The task was to determine the share of O replaced by F that brings the maximum gap near the Fermi level of MgO (rock salt) to 5.34 eV within 0.06 eV. I used r2SCAN in VASP 6.6.1 for this. Please keep in mind that the runs are restricted to 0, 3.7, 6.25 and 12.5 %.

The first run, at 6.25 %, gave 5.11 eV. This value is too low. As one run does not show which way to go, I tried 12.5 % next, which gave 4.59 eV. Drawing a straight line through the last two results, one arrives at about 3.5 %. The closest setting available is 3.7 %, and it gave 5.34 eV. As this is within the tolerance, no further runs were needed. The search took three runs in total.